Calculations with PBE in VASP 6.6.1 are used to find the biaxial strain in the (001) plane that brings the mean nearest-neighbour distance of La4Y2O9 (C2/m) to 2.327 Å, within 0.001 Å. Calculations can be done at 0, +1, +2 and +3 % and at no other setting.

The first value, obtained at +2 %, is 2.318 Å. This is too low, and one run does not show which way to go, so a second run is made at +1 %. It gives 2.323 Å. A straight line through the two latest results crosses the target near +0.2 %. The closest available setting is 0 %, and it yields 2.328 Å. This is within the tolerance, and the search ends.